Calculations at the PET-OMAD-S+D3(BJ) level in UPET were used to locate the thickness of a film with (110) faces at which InN (zinc blende) attains a mean nearest-neighbour distance of 2.085 Å, to within 0.001 Å. Runs can be carried out only at 5.3, 7.1, 8.8 and 10.6 Å, with no intermediate settings.

The first run, at 10.6 Å, gives 2.112 Å. With the first run placed at one end of the range of settings and its result too high, all remaining candidates lie on a single side. Among them, 7.1 Å comes next, and it gives 2.098 Å. The value approaches the target but does not yet reach it. Going further, to 5.3 Å, gives 2.085 Å. The result lies close enough to 2.085 Å to fall within the tolerance, and no further runs are needed.

The following table gathers the complete set of runs from the preceding discussion, ordered as they were made.

| thickness (Å) | mean nearest-neighbour distance (Å) |
|---|---|
| 10.6 | 2.112 |
| 7.1 | 2.098 |
| 5.3 | 2.085 |